Goal: pick, from 8 crystals of space group Pmm2, a crystal with a minimum optical phonon frequency of 87 cm⁻¹ within 1 cm⁻¹. The minimum optical phonon frequency comes from PBE runs in GPAW, one candidate at a time.

We already know the bulk modulus of each candidate from earlier calculations, listed here.

```
candidate  bulk modulus (GPa)
AlInBiP                    49
InTlAsP                    49
AlInBiAs                   44
GaTlAsP                    55
AlInSbP                    55
Al4As3P                    71
AlTlAsP                    55
CaCdSeS                    42
```

Among crystals of space group Pmm2, those with a higher bulk modulus mostly have a higher minimum optical phonon frequency, according to earlier results. We use this to choose the next candidate. We start with CaCdSeS, which gives 51 cm⁻¹. The value undershoots, so we select GaTlAsP, whose bulk modulus of 55 GPa is higher. This gives 50 cm⁻¹. The value for GaTlAsP goes the wrong way despite its bulk modulus. The rule of thumb has limits, and the search carries on. To raise the value, we pick a crystal with a higher bulk modulus, Al4As3P at 71 GPa. It gives 87 cm⁻¹. The result lies within the tolerance, so this is the crystal we look for, found after three runs.